Selecting a crystal with a set elastic constant C44 from crystals of space group R3m

Among 15 crystals of space group R3m, the workflow seeks one with an elastic constant C44 within 1.00 GPa of 24.39 GPa, calculating the elastic constant C44 with MACE-MPA-0+D3(BJ) in MACE for one candidate at a time.

The following mean nearest-neighbour distances come from earlier calculations on the candidates.

```
candidate    mean nearest-neighbour distance (Å)
MgZn4O5                                     1.99
Al4GaSb4P                                   2.56
Li4GaIn3Se8                                 2.46
MnCdSe2                                     2.56
In2AsP                                      2.58
Ga3BP4                                      2.21
CaZnO2                                      2.05
Al7Sb3As4                                   2.50
ScInN2                                      2.11
Y2Al2InN5                                   2.23
Zn3Be2Se2S3                                 2.26
Al2SbAs                                     2.50
Zn2Al2CdO6                                  1.96
Ga2In2Bi3As                                 2.71
AgBiPI                                      2.81
```

Within crystals of space group R3m, candidates with a larger mean nearest-neighbour distance have mostly shown a lower elastic constant C44 in earlier results, which directs the selection.

1. Run 1: Ga2In2Bi3As, giving 13.04 GPa.
2. This is too low, so the next candidate has a smaller mean nearest-neighbour distance: In2AsP, with 2.58 Å. It gives 20.05 GPa.
3. To raise the result, Al7Sb3As4 is tried, with a smaller mean nearest-neighbour distance of 2.50 Å. It gives 25.84 GPa.
4. Since the value is too high, the next candidate is Al4GaSb4P, whose mean nearest-neighbour distance is larger (2.56 Å). Result: 23.94 GPa.

The crystal therefore meets the target 24.39 GPa, which completes the search.